**Selecting from crystals that contain aluminium by effective hole mass**

The aim is to find which of 12 crystals that contain aluminium has an effective hole mass of 2.49 mₑ, within 0.10 mₑ. The effective hole mass is calculated for one candidate at a time with r2SCAN in the unnamed plane-wave code.

For each candidate, the band gap from earlier calculations is given below.

| candidate | structure | band gap (eV) |
|---|---|---|
| Al5Sb3P2 | R3m | 0.770 |
| AlGa3Te2S4 | Cm | 2.429 |
| LaAl2RuO6 | R32 | 1.093 |
| AlGa4Sb5 | I-4m2 | 0.632 |
| ZrAl2O5 | Cmcm | 5.338 |
| CaMgAlAgS4 | I-4 | 2.698 |
| AlGa4Sb3AsP | P1 | 0.831 |
| AlGa3B2P6 | Cm | 1.162 |
| Al5Ga3As4P4 | Cm | 0.712 |
| AlIn2B3N6 | P31m | 2.441 |
| LiAlO2 | P4_12_12 | 5.498 |
| ZnAlPS | R3m | 2.565 |

For crystals that contain aluminium, earlier results link a larger band gap with a larger effective hole mass in most cases. Candidates are picked on that basis.

The first candidate is ZrAl2O5, with an effective hole mass of 1.18 mₑ. The result is too low, so the next candidate has a larger band gap: LiAlO2, at 5.498 eV. It gives 2.53 mₑ. This is within the tolerance. The search ends after two runs with this crystal.